We want the biaxial strain in the (001) plane at which the strain normal to the plane of CoPt7 (Fm-3m) comes to 1.3 %, give or take 0.2 %. Calculations with r2SCAN in the unnamed code should tell us. Keep in mind that the calculations can only be done at -2, -1, +1 and +2 %.

At -2 %, the first result is 2.4 %. So far the result is too high. We know that a crystal that is stretched in a plane usually gets thinner across it, so that points to +1 % as the next setting. It gives -1.2 %. A straight line through the last two runs reaches the target at about -1.1 %. The nearest available setting is -1 %, which gives 1.2 %. Good enough: it is inside the tolerance band around 1.3 %, so no further runs are needed.